# The biaxial strain in the (001) plane required for a prescribed strain normal to the plane in SrHg2Si2 (Imm2)

I ask at which biaxial strain in the (001) plane the strain normal to the plane of SrHg2Si2 (Imm2) reaches 1.86 %, within 0.30 %, and answer this with SevenNet-l3i5 calculations in SevenNet 0.13.0. I could only run calculations at -2.4, -1.2, +1.2 and +2.4 %, so the answer is restricted to these settings.

The initial run at −1.2 % gives a value of 1.24 %. At this point my result was too low. It is known that a crystal that is stretched in a plane usually gets thinner across it, so the next setting I chose was −2.4 %, and it yielded 2.62 %. The search ended without a match. Between the adjacent settings −2.4 % and −1.2 %, the result passes through 1.86 %, but neither run falls within the tolerance. Of the two, −1.2 % comes closest with 1.24 %. Interpolating linearly, I estimate that the target corresponds to about −1.7 %.